**Determination of the strain along [001] under uniaxial stress that gives Ge3SnTe4 (C2/m) a prescribed transverse strain**

The aim is to establish the strain along [001] under uniaxial stress for which the transverse strain of Ge3SnTe4 (C2/m) lies within 0.05 % of 0.47 %. To this end, runs at several settings were made with PBEsol in GPAW. Calculations can be performed only at the following settings: -1.6, -0.8, +0.8 and +1.6 %.

The search begins at +0.8 %, where the value obtained is −0.21 %.

The value obtained so far is too low. Since a crystal that is stretched in one direction usually shrinks across it, the next run is made at −0.8 %, which gives 0.22 %.

On a linear estimate from the preceding two runs, the target should be met near −1.73 %. The next run is at −1.6 %, the nearest setting available, and gives 0.44 %.

It agrees with the target of 0.47 % within the tolerance, which concludes the search.